Search of crystals that contain sodium for a wanted band gap

Calculations with r2SCANh in the unnamed plane-wave code were used to find, among 8 crystals that contain sodium, one whose band gap is 3.43 eV, within 0.08 eV. One candidate was calculated at a time. Structural relaxation had been carried out beforehand with PBE. The following table lists the mean atomic mass of each candidate, as already known:

```
candidate        mean atomic mass (u)
NaCuTe (P4/nmm)                    71
NaAuTe (P4/nmm)                   116
NaCrO2 (C2/m)                      27
CsNaTe (P4/nmm)                    94
NaLiTe (P4/nmm)                    53
NaAgTe (P4/nmm)                    86
NaAuO2 (C2/m)                      63
NaMnO2 (C2/m)                      27
```

For crystals that contain sodium, a higher mean atomic mass has been found in earlier results to go mostly with a smaller band gap. The choice was guided by this.

The first calculation was done for NaCrO2 and gave a band gap of 4.21 eV. The result exceeded the target, and NaLiTe, whose mean atomic mass was 53 u, was chosen for its higher mean atomic mass. It gave 3.44 eV. With this value the target of 3.43 eV is reached within the tolerance, and this crystal was taken as the answer after two runs.